Calculations with PBE in VASP 6.6.1 are used to determine the biaxial strain in the (001) plane at which Si3SnO8 (Immm) has a band gap of 3.49 eV, to within 0.04 eV. It should be kept in mind that the calculations were restricted to -3, -2, -1 and 0 %.

At 0 %, the initial run returns 3.25 eV. A value that is too low at the very end of the range leaves only one direction open. The search accordingly moves to -2 %, where the result is 3.76 eV. Fitting a straight line to the last two results gives an estimate of about -0.9 %. The nearest available choice is -1 %, where the calculation returns 3.51 eV. With the result now inside the tolerance, the search ends. It required three runs in all.